The goal is an effective hole mass of 1.73 mₑ, within 0.09 mₑ, found among 15 crystals that contain magnesium. The effective hole mass of each candidate is calculated in turn with PBEsol in CP2K.

For reference, the table below gives the minimum direct gap of the candidates, taken from earlier calculations.

```
candidate	structure	minimum direct gap (eV)
Mg2SnO4	I-42d	2.003
MgTaNbO6	P4_2nm	2.505
CaMgTe4	P2_1/c	1.294
BaMg2P2	P-3m1	1.733
K2MgH4	I4/mmm	3.132
Mg2GeSnS6	R3	0.952
MgZnGa4O8	F-43m	2.820
MgZnSe2	P-4m2	1.522
Mg2ScNbO6	P4/mmm	1.680
SrMgS2	P4/mmm	1.503
MgSiP2	I-42d	1.466
MgZn2CdS4	P3m1	1.471
MgMoO4	I4_1/amd	3.716
MgTiO3	R3c	3.638
BaMg2As2	P-3m1	1.198
```

For crystals that contain magnesium, the minimum direct gap and the effective hole mass have mostly risen together in earlier results. So we pick candidates with that in mind.

We start with MgZnSe2 and get 0.31 mₑ. Since the result is too low, we turn to MgTaNbO6, which has a larger minimum direct gap (2.505 eV). It gives 1.84 mₑ. The last result sits above the target. Next comes Mg2SnO4, with its smaller minimum direct gap of 2.003 eV, and it gives 2.61 mₑ. With Mg2SnO4 the result moved further from the target, so the minimum direct gap is only a rough guide. We continue. Since the result is too high, we turn to Mg2ScNbO6, which has a smaller minimum direct gap (1.680 eV). It gives 1.71 mₑ. This is the one. No further candidates are needed.